Suppose we want a crystal with an elastic constant C12 of 114.51 GPa, give or take 5.00 GPa, among 11 crystals of space group Fm-3m. We calculate the elastic constant C12 of the candidates one by one with PET-OMat-S, using UPET.

Earlier calculations already give the volume per atom of each candidate, as listed in the following table.

| candidate | volume per atom (Å³) |
|---|---|
| Sr2RuBiO6 | 15.0 |
| ZnWPb2O6 | 13.3 |
| K2SiF6 | 15.6 |
| AlCu3 | 12.4 |
| ZrVF6 | 17.7 |
| ZrTaF6 | 18.5 |
| Rb2SiF6 | 17.7 |
| In3Bi | 29.3 |
| CoNi6Pt | 11.5 |
| Sr2CrFeSe6 | 24.1 |
| Cs2SiF6 | 20.6 |

A useful guide here comes from earlier results for crystals of space group Fm-3m. In these, a larger volume per atom is mostly found together with a lower elastic constant C12, and we chose candidates accordingly. We start with Sr2RuBiO6. Its elastic constant C12 is 57.68 GPa. That is too low. The next candidate should have a smaller volume per atom, so we choose CoNi6Pt, with 11.5 Å³, and obtain 158.39 GPa. Drawing a straight line through the last two results, we expect the target near a volume per atom of 13.0 Å³. The closest remaining candidate is ZnWPb2O6 (13.3 Å³), which yields 116.76 GPa. With this result the crystal meets the requirement, and the search stops.